## Selecting among sheets that contain selenium by electron affinity

The aim was to identify which of 11 sheets that contain selenium had an electron affinity of 3.931 eV within 0.060 eV. Candidates were calculated one after the other with PBE+D3 in GPAW. The geometries were taken from an earlier relaxation with PBE+D3(BJ).

The band gap of each candidate, known from earlier calculations, is listed below.

| candidate | form | band gap (eV) |
|---|---|---|
| Ga2SeS | 4 layers | 1.487 |
| SnSe2 | 3 layers | 0.656 |
| Sb2Se3 | single layer | 0.853 |
| BiSbTeSe2 | 2 layers | 0.551 |
| BiSb3Te5Se | 2 layers | 0.355 |
| InCuP2Se6 | single layer | 0.606 |
| ZnSe | 4 layers | 1.746 |
| GaIn2Se3 | 2 layers | 1.137 |
| Bi2Se3 | 3 layers | 0.376 |
| GaSe | single layer | 2.076 |
| Sb4Te3Se3 | single layer | 0.375 |

Among sheets that contain selenium, a larger band gap had mostly gone with a smaller electron affinity in earlier results, and this was used to select the next candidate. The search started with BiSb3Te5Se and obtained 4.399 eV. This result was too high, so a crystal with a larger band gap was taken next: SnSe2, with 0.656 eV, gave 5.253 eV. The calculation for SnSe2 departed from the rule of thumb and moved the result away from the target, showing that more than the band gap mattered. We continued the search. Since the value exceeded the target, the next candidate was chosen with a larger band gap. The calculation for GaSe (2.076 eV) yielded 3.518 eV. Drawing a straight line through the last two results gave an estimated band gap of about 1.738 eV. The closest remaining candidate was ZnSe, with 1.746 eV, which gave 3.931 eV. This value fell within the tolerance, so the crystal was accepted and the search was concluded.